At what share of Co replaced by Au does the distance to the site's neighbours of Co (hcp) come to 2.484 Å, within 0.005 Å? The runs below, done with MACE-MPA-0 in MACE 0.3.16, answer this. I should say that runs are possible at 0, 2.78, 4.17 and 6.25 % and at nothing in between.

The first run, at 4.17 %, gave 2.582 Å. That is too high, and from one run alone it isn't clear which way to go, so the second run was at 2.78 %. It gave 2.576 Å.

The direction was right, but the step was too small. The next run, at 0 %, gave 2.486 Å. That meets the target within the tolerance, so there was no need to go further. In all, the search used three runs.